Mean nearest-neighbour distance of NaH (rock salt) as a function of share of Na replaced by Li

At what share of Na replaced by Li does the mean nearest-neighbour distance of NaH (rock salt) come to 2.36 Å, within 0.02 Å? Calculations with PBE in CP2K 2026.2 answer this. Values exist only at 0, 25, 50, 75 and 100 %, with no intermediate settings.

Initially, at 50 %, the value is 2.25 Å. As the value is too low and the trend unknown, a second run at 25 % yields 2.35 Å. As this lies within the tolerance, no further runs are needed. The search took two runs.